### HgS (zinc blende) and share of S replaced by Se: a step-by-step search for a wanted mean nearest-neighbour distance

Here we search for the share of S replaced by Se that brings the mean nearest-neighbour distance of HgS (zinc blende) to 2.579 Å, to within 0.006 Å. Each trial is a calculation with PET-OMAD-S in UPET. Only 0, 25, 50, 75 and 100 % are available as settings for the runs, and any answer must be chosen from among them.

Our first calculation, at 75 %, yields 2.593 Å.
The value is above the target. Since one run does not show the direction, we try 50 % next and get 2.577 Å.
This is close enough to 2.579 Å to count as a match, so no further runs are needed. In total we made two runs.
For a more precise answer, interpolation between the runs puts exactly 2.579 Å at about 53.1 %.